## Searching crystals that contain indium for a wanted formation energy

The target is a formation energy of −0.266 eV/atom, within 0.040 eV/atom, among 11 crystals that contain indium. Each candidate's formation energy is calculated in turn with r2SCAN in GPAW.

The mean atomic mass of each candidate is already known and is listed below.

```
candidate   structure  mean atomic mass (u)
In2SbP            R3m                 95.59
In2CdS4          Aem2                 67.18
Ta3InC          Pm-3m                133.94
In4Ag3Sn         P4mm                112.70
AlGaIn4Sb6         Pm                107.21
Al2InPN2         P3m1                 37.96
InB5Sb4P2        P3m1                 59.82
In4Sb3As         Cmmm                112.44
GaInS2         P4/mmm                 62.17
Sc3InO6            Pm                 34.57
SrInSn       P6_3/mmc                107.05
```

Among crystals that contain indium, a higher mean atomic mass has mostly gone with a higher formation energy in earlier results. That guided the choice here.

The first candidate is SrInSn, with a formation energy of −0.633 eV/atom. The result is below the target, so I took In4Ag3Sn, with a higher mean atomic mass of 112.70 u. It gives 0.038 eV/atom. Since the value is too high, the next choice is AlGaIn4Sb6, whose mean atomic mass is lower at 107.21 u. The result is −0.245 eV/atom. This crystal is the one being sought, so the search ends after three runs.